We're looking among 14 crystals of space group Pm-3m for one with a band gap of 2.2 eV, to within 0.3 eV. We work through them one by one, using HSE06@PBE in GPAW. Before any of this, the crystal structures were relaxed using PBE.

The table below gives the mean atomic mass for all candidates, known in advance.

| candidate | mean atomic mass (u) |
|---|---|
| Na3LiF4 | 19 |
| Ba3CaBr8 | 91 |
| Ca3ZnO4 | 31 |
| Li8SO3 | 11 |
| Pb4Te3Se | 161 |
| Ba3CaH8 | 38 |
| Ca3PN | 33 |
| MgZn3O4 | 36 |
| Mg3ZnO4 | 25 |
| Ca3AsN | 42 |
| K8SeS3 | 41 |
| Pb4Se3S | 137 |
| NaLi3F4 | 15 |
| Ba4Se3O | 100 |

Looking at earlier results for crystals of space group Pm-3m, we see that a higher mean atomic mass usually comes with a smaller band gap. That tells us where to look.

1. Starting with Mg3ZnO4, the result is 4.0 eV.
2. The value being too high, the search turns to Ca3AsN, which has a higher mean atomic mass (42 u). Its calculated value is 1.8 eV.
3. Fitting a straight line through the last two results, we'd want a mean atomic mass of roughly 39 u. Ba3CaH8 comes closest among the rest at 38 u. It gives 1.4 eV.
4. So Ba3CaH8 took us further from the target, even though mean atomic mass said otherwise. Mean atomic mass is only a rough guide, and the search continues. Since the result is below the target, we pick Ca3ZnO4 with its lower mean atomic mass of 31 u. That gives 2.4 eV.

That's on target: Ca3ZnO4 gives 2.4 eV, and it took four runs in total.